The target is a gap between filled and empty levels of 0.568 eV for Al4CO4 (Cmc2_1), with a tolerance of 0.050 eV. The share of Al replaced by Pb is varied between runs, each calculated with optB88-vdW in VASP 6.6.1. Before these calculations, the structures were relaxed with HSE06. At settings other than 0, 3.12, 6.25 and 12.5 %, no runs could be done.

A first run is made at 12.5 %. It gives 0.408 eV. Since the search began at an end of the range and the result there is too low, only one side of the range is left to examine. The calculation at 3.12 % gives 0.552 eV. With this value the tolerance is met, and the search is complete.